### Selection of crystals that contain indium by minimum direct gap

Starting from 9 crystals that contain indium, candidates were calculated one by one with HSE06 in the unnamed plane-wave code to find one with a minimum direct gap of 2.661 eV, within 0.090 eV. The structures used here had first been relaxed with PBEsol.

The mean atomic mass was available for all candidates before the search and is shown in the following table.

| candidate | mean atomic mass (u) |
|---|---|
| Sc4GaInN6 (Pm) | 37.37 |
| LaIn2N3 (P-3m1) | 68.43 |
| AlGaIn4N6 (P3m1) | 53.34 |
| Al3Ga2InAs2P4 (P1) | 50.75 |
| AlIn2BN4 (I-4) | 40.43 |
| Li2GaInO4 (C2/m) | 32.80 |
| ScAlIn4As5N (P3m1) | 76.65 |
| GaInO3 (P6_3/mmc) | 46.51 |
| YSc2In2N5 (Imm2) | 47.85 |

For crystals that contain indium, earlier results indicated that the minimum direct gap is mostly smaller where the mean atomic mass is higher. This was used to pick candidates. The search started from YSc2In2N5, which gave 2.417 eV. To raise the value, a lower mean atomic mass was needed. AlIn2BN4, with a mean atomic mass of 40.43 u, came next and gave 2.646 eV. This was the crystal that had been looked for, and the search ended after two runs.